## Finding the biaxial strain in the (0001) plane at which MgZn2O3 (P-3m1) reaches a target mean nearest-neighbour distance

For MgZn2O3 (P-3m1), we look for the biaxial strain in the (0001) plane that brings the mean nearest-neighbour distance to 2.1524 Å, allowing a deviation of 0.0020 Å, and we do so by running PBE+D3(BJ) calculations in Quantum ESPRESSO. In answering this, we are restricted to the settings at which a run can be made, namely 0, +1.5, +3 and +4.5 %.

The search opens with a run at 0 %, which gives 2.1231 Å.

We know that stretching a crystal usually moves its atoms apart. With the current value too low, this points us toward +3 %, and the run there gives 2.1531 Å.

That falls within the tolerance, so no further runs are needed, and the search is complete after two runs.